Finding one of the crystals that contain oxygen with the wanted effective electron mass

We set out to find which of 11 crystals that contain oxygen has an effective electron mass of 0.70 mₑ, within 0.02 mₑ, calculating the effective electron mass with PBE in GPAW 26.7.0 for one candidate at a time. We took the crystal structures as relaxed earlier with rev-vdW-DF2.

The band gap of each candidate is known from earlier calculations and is listed in the table below.

| candidate | structure | band gap (eV) |
|---|---|---|
| SnO | Pmn2_1 | 1.37 |
| CdPbO2 | P4mm | 1.46 |
| As2TeO2 | R3m | 0.30 |
| GeO | Pmn2_1 | 1.16 |
| ZnGeO2 | Cmc2_1 | 1.32 |
| LiBiO2 | P4mm | 1.52 |
| CdPbO2 | P4/nmm | 1.23 |
| MgGeO2 | Cmc2_1 | 1.82 |
| GePbO2 | Cmc2_1 | 1.53 |
| Ge2O3 | Cmcm | 2.26 |
| Sb2TeO2 | R3m | 0.33 |

The selection was guided by the trend seen earlier for crystals that contain oxygen, in which a larger band gap mostly comes with a larger effective electron mass.

A first calculation, for Sb2TeO2, yielded an effective electron mass of 0.33 mₑ. Since the value lay below the target, the next candidate was CdPbO2 (P4mm), which has a larger band gap of 1.46 eV, and its calculation returned 0.71 mₑ. This is the crystal that was sought, so the search ended here after two runs.